Sought is a crystal among 11 crystals that contain cadmium whose minimum direct gap is 0.20 eV (within 0.05 eV). Candidates are calculated one after the other with PBEsol+D3, using GPAW. The crystal structures had been relaxed with PBEsol before these calculations.

For each candidate, the mean atomic mass is known beforehand. These values are listed here.

\begin{tabular}{lr}
\hline
candidate & mean atomic mass (u) \\
\hline
Zn3Cd3SeS5 (P3m1) & 64 \\
MgCd2Te3 (P3m1) & 105 \\
Cd3Te2Se (P3m1) & 112 \\
MgCdSe2 (P3m1) & 74 \\
MgCdS2 (P3m1) & 50 \\
K4CdP2 (R-3m) & 47 \\
CdCO3 (R-3c) & 34 \\
Al3InCd2O8 (Cm) & 39 \\
Zn3CdSeS3 (Pm) & 60 \\
MgCdTe2 (P3m1) & 98 \\
MgGa4CdO8 (F-43m) & 39 \\
\hline
\end{tabular}

For crystals that contain cadmium, earlier results indicate that the minimum direct gap is mostly smaller when the mean atomic mass is higher. This trend was applied when selecting candidates.

The search is started with MgGa4CdO8. Its minimum direct gap is found to be 2.29 eV.

With the result above the target, MgCd2Te3 is calculated next, as its mean atomic mass of 105 u is higher. This yields 1.05 eV.

The value lies above the target, and a candidate with a higher mean atomic mass is taken: Cd3Te2Se (112 u), which gives 0.21 eV.

This crystal matches the target of 0.20 eV within the tolerance and is taken as the result of the search.